## Finding the biaxial strain in the (001) plane that gives CoRh2O4 (spinel) the density we want

Which biaxial strain in the (001) plane gives CoRh2O4 (spinel) a density of 7.00 g/cm³, to within 0.01 g/cm³? We find out by calculating with PBE in Quantum ESPRESSO. The runs are limited to -2.25, -1.5, -0.75 and 0 %, and nothing in between.

The first run, at 0 %, gives 6.95 g/cm³.

Right now we are too low. Here the physics helps: stretching a crystal usually lowers its density. That points us to -1.5 %, which gives 7.05 g/cm³.

A straight line through the last two runs hits the target at about -0.75 %. The nearest setting we can use is -0.75 %, and it gives 7.00 g/cm³.

That falls inside the tolerance around the target, and we are done after three runs.